Calculations with MACE-MPA-0 in MACE 0.3.16 are made, candidate by candidate, to find which of 12 crystals of space group R-3m reaches an elastic constant C33 of 279.7 GPa within 10.0 GPa. For each candidate, the volume per atom has been obtained in earlier calculations. The values are as follows.

| candidate | volume per atom (Å³) |
|---|---|
| Y2Ga3N5 | 11.7 |
| BaPbO2 | 24.6 |
| TiAl3Co3Mo | 13.2 |
| ScAlN2 | 10.0 |
| MgGa2Sb2 | 27.1 |
| Ce2AsP | 25.4 |
| Pb2SO | 22.2 |
| TiNiSi4 | 14.8 |
| Sn2SeS | 26.4 |
| YSc2In2N5 | 12.7 |
| Y2ScAlN4 | 12.3 |
| Zn4CdAu2Pt | 16.3 |

The choice is guided by earlier results for crystals of space group R-3m, in which a larger volume per atom mostly came with a lower elastic constant C33. The first candidate is Y2Ga3N5, with a calculated elastic constant C33 of 324.4 GPa. A larger volume per atom is sought because the last value is too high. The candidate TiAl3Co3Mo (13.2 Å³) is taken and gives 284.0 GPa. The crystal sought is thereby found, and no further candidates are examined.